### Worked solution: matching the in-plane stress of SiGe (P-6m2) by choice of biaxial strain in the (10-10) plane

Problem: at which biaxial strain in the (10-10) plane does the in-plane stress of SiGe (P-6m2) reach 2.600 GPa, within 0.300 GPa? I answer this with Tersoff calculations in LAMMPS. The settings available to me are -1.5, -0.75, +0.75 and +1.5 %, and nothing in between.

At -1.5 % I obtain -2.937 GPa. So far the value is too low. From physics, more stretching needs more tensile stress. I therefore continue with -0.75 %, and the result is -1.437 GPa.

From the last two points, a straight line gives roughly +1.27 %. The closest setting I can use is +1.5 %, and it gives 2.671 GPa. The result lies within the tolerance, and I end the search.